### A search among crystals of space group P1 for a given band gap: progress report

The question is which of 8 crystals of space group P1 has a band gap of 0.589 eV, within 0.070 eV. We calculate the band gap with PBEsol in the unnamed plane-wave code, one candidate at a time. Previous calculations supply the formation energy of each candidate. They are summarised in the following table.

```
candidate      formation energy (eV/atom)
Sc2AlGa4InO12                       -2.39
Co3Cu2Ag2Rh                          0.27
Si8Ge3Sn                             0.04
Ge2PbTe2Se                          -0.21
MnIrB2P2                            -0.13
TaNbV2O10                           -2.53
Sr4Ca2Li3Pt3                        -0.45
Zn2HgTe3                            -0.20
```

Within crystals of space group P1, earlier results link a higher formation energy to a smaller band gap in most cases. This relation shapes the choice of candidates.

A first run for Si8Ge3Sn yields 0.356 eV.

The target lies higher, so we went to a crystal with a lower formation energy: Zn2HgTe3, at -0.20 eV/atom, which gives 0.219 eV.

The result for Zn2HgTe3 moved away from the target, against the rule of thumb, so the formation energy is not all that counts. Since the value is too low, we picked Ge2PbTe2Se, which has a lower formation energy of -0.21 eV/atom. The result is 0.543 eV.

With this value inside the tolerance, the search is complete and this crystal is the answer.